# Finding the share of S replaced by Se that gives Li3PS4 (I-42m) the wanted volume per atom

Target for Li3PS4 (I-42m): a volume per atom of 19.1 Å³, within 0.2 Å³. I change the share of S replaced by Se and calculate each setting with PBE+D4 in CP2K. Runs are possible at 0, 25, 50, 75 and 100 % and at no other setting.

First setting tried: 75 %. Result: 21.5 Å³. The value is above the target. To find out which way to move, I ran 100 %, which gives 22.4 Å³. By a straight line through the last two results, the target lies at about 8 %. I ran the nearest setting, 0 %, and got 19.0 Å³. Good enough: the result is within tolerance, and I made three runs in total.